Search among crystals of space group I-4 for a crystal with a given band gap

This search looked for a crystal among 10 crystals of space group I-4 whose band gap was 3.7 eV to within 0.2 eV. Each candidate was calculated separately with HSE03 in the unnamed code. These calculations started from structures that had already been relaxed with PBE.

The candidates and their known mean atomic mass were as follows.

```
candidate	mean atomic mass (u)
ScAsO4	30.6
In2CdSe4	94.0
CrAsO4	31.8
BAsO4	25.0
GaInCdSe4	87.5
Ga2CdSe4	81.1
AlCuSiSe4	62.1
Zn4SiGeO8	35.0
SnSiO4	35.1
AlAsO4	27.7
```

The choice was guided by earlier results for crystals of space group I-4: in most of them, a higher mean atomic mass came with a smaller band gap.

1. The search began with GaInCdSe4, whose band gap came out as 1.8 eV.
2. To bring the value up toward the target, AlCuSiSe4 was taken next for its lower mean atomic mass of 62.1 u. The result was 2.6 eV.
3. The last two results, joined by a straight line, suggested a mean atomic mass of about 27.2 u. The next run was therefore for AlAsO4, at 27.7 u, and gave 6.0 eV.
4. To bring the value down toward the target, Zn4SiGeO8 was taken next for its higher mean atomic mass of 35.0 u. The result was 3.8 eV.

This crystal met the tolerance, and the search ended with it. In total, four runs were made.